The strain along [001] under uniaxial stress is to be found at which NbFePb2O6 (P4/mmm) has a volume per atom of 13.18 Å³, within 0.01 Å³. Calculations are done with PBE in VASP. No settings other than -2, -1, 0, +1 and +2 % are available for runs.

The search begins at 0 %, which gives 13.04 Å³. So far the result is too low. It is known that stretching a crystal usually gives it more volume. The next setting was therefore +1 %, which gave 13.11 Å³.

A straight line through the last two runs reaches the target at about +2.0 %. The nearest available setting, +2 %, gives 13.18 Å³. The target of 13.18 Å³ is met within the tolerance. The search is complete after three runs.